At which biaxial strain in the (001) plane does Co3NiSi8 (Cmmm) have a mean nearest-neighbour distance of 2.265 Å, within 0.003 Å? The calculations below, done with PBEsol in VASP, answer this. We can only run the calculations at -2.4, -1.6, -0.8 and 0 %.

Run one, at 0 %: 2.294 Å. The value so far is too high. Since stretching a crystal usually moves its atoms apart, the next run was -0.8 %, which gave 2.285 Å. From a straight line through the last two points, the target falls at about -2.58 %. At -2.4 %, the nearest setting, the result is 2.260 Å. The target lies between the results at -2.4 % and -0.8 %, so the next run is at -1.6 %, between them. It gives 2.273 Å. Between the neighbouring settings -2.4 % and -1.6 %, the result crosses 2.265 Å, but neither one is within the tolerance. So no available setting meets the target. The closest result is 2.260 Å, from -2.4 %. Linear interpolation puts 2.265 Å at about -2.09 %.